At which biaxial strain in the (0001) plane does the density of SiPbC2 (R3m) reach 7.481 g/cm³, within 0.020 g/cm³? PBE calculations in VASP answer this. The accessible settings are limited to -3, -2, -1 and 0 %.

The first run, at −2 %, gives 7.747 g/cm³. The value so far is too high. Since stretching a crystal usually lowers its density, the next run uses −1 %, which gives 7.617 g/cm³. A straight line through the last two runs reaches the target at about 0.0 %. The nearest available setting, 0 %, gives 7.490 g/cm³. This is within the tolerance, so the search ends.

For reference, the full set of runs follows in chronological order.

| strain (%) | density (g/cm³) |
|---|---|
| −2 | 7.747 |
| −1 | 7.617 |
| 0 | 7.490 |